We go through 8 crystals of two elements one at a time, computing the mean nearest-neighbour distance with N12 in VASP 6.6.1, until one lands within 0.02 Å of 2.78 Å. The mean atomic mass is already known for every candidate:

\begin{tabular}{lrr}
\hline
candidate & structure & mean atomic mass (u) \\
\hline
PbO2 & rutile & 79.7 \\
CoSi & P2\_13 & 43.5 \\
PdRu & P-3m1 & 103.7 \\
GaSb & zinc blende & 95.7 \\
SrO & zinc blende & 51.8 \\
ZrO2 & I4\_1/amd & 41.1 \\
PtBi2 & Pa-3 & 204.3 \\
Na2O & rutile & 20.7 \\
\hline
\end{tabular}

The choice follows a trend from earlier results: in crystals of two elements, the mean atomic mass and mean nearest-neighbour distance mostly rise together, so a higher mean atomic mass points to a larger mean nearest-neighbour distance.

First candidate: PbO2. Its mean nearest-neighbour distance comes out at 2.17 Å. Below target, so a higher mean atomic mass is next: PtBi2 (204.3 u) gives 2.79 Å. That matches 2.78 Å, and the search ends with this crystal after two runs.